Target: a mean nearest-neighbour distance of 1.9545 Å, with a tolerance of 0.0300 Å. Candidates: 11 crystals of space group Cm. Each is calculated in turn with LDA in SIESTA. Below, each candidate appears with its mean atomic mass, which is already known.

| candidate | mean atomic mass (u) |
|---|---|
| Al2Ga2PN3 | 33 |
| Si3Sn2 | 64 |
| GaAgTeSe | 96 |
| Al4InSb5 | 83 |
| AlBSbAs | 59 |
| CoNiPt2Ir4Si8 | 94 |
| GaIn5As2N4 | 71 |
| Ga2In2TeSe3 | 92 |
| Ta3NbN4O4 | 63 |
| Sc2Cd3SnO8 | 48 |
| WMo3Se2S6 | 68 |

Earlier results for crystals of space group Cm point to a trend. A higher mean atomic mass mostly comes with a larger mean nearest-neighbour distance, so we pick candidates accordingly. First up is Sc2Cd3SnO8, which gives 2.0644 Å. That result is too high, so a crystal with a lower mean atomic mass comes next: Al2Ga2PN3, whose mean atomic mass is 33 u. It gives 1.9692 Å. The result is close enough to 1.9545 Å, so we have found the crystal we were after.